SevenNet-l3i5 calculations in SevenNet are used to find, among 8 crystals of four elements, one with a transverse speed of sound of 2.207 km/s. A result within 0.050 km/s counts as a match. Candidates are calculated one by one.

Earlier calculations provide these values of the mean nearest-neighbour distance:

\begin{tabular}{lrr}
\hline
candidate & structure & mean nearest-neighbour distance (Å) \\
\hline
Sr4Li4AlSn3 & P3m1 & 3.1074 \\
HfMoCN & P4/mmm & 2.2024 \\
BaNaVF6 & P312 & 2.0973 \\
Na6ZnAlSn & Cm & 2.9711 \\
Fe3Rh3Si2Ge & P-6 & 2.4613 \\
Mg2ZnCdO4 & P4mm & 2.1078 \\
Zn3GaNi3Sb & Amm2 & 2.5489 \\
ZrNb2Co7Mo3 & R3m & 2.4941 \\
\hline
\end{tabular}

Earlier data on crystals of four elements link the mean nearest-neighbour distance to the transverse speed of sound. A larger mean nearest-neighbour distance there mostly means a lower transverse speed of sound. This directs the search. HfMoCN is calculated first. It gives 3.124 km/s. The result is above the target. The next candidate should have a larger mean nearest-neighbour distance. Na6ZnAlSn, at 2.9711 Å, gives 1.390 km/s. The last two points, joined by a straight line, reach the target near a mean nearest-neighbour distance of 2.6089 Å. Zn3GaNi3Sb is the nearest candidate left (2.5489 Å). It gives 1.667 km/s. This is too low. A crystal with a smaller mean nearest-neighbour distance is next: Fe3Rh3Si2Ge, with 2.4613 Å. It gives 2.227 km/s. That is close enough to 2.207 km/s. This crystal is the one looked for.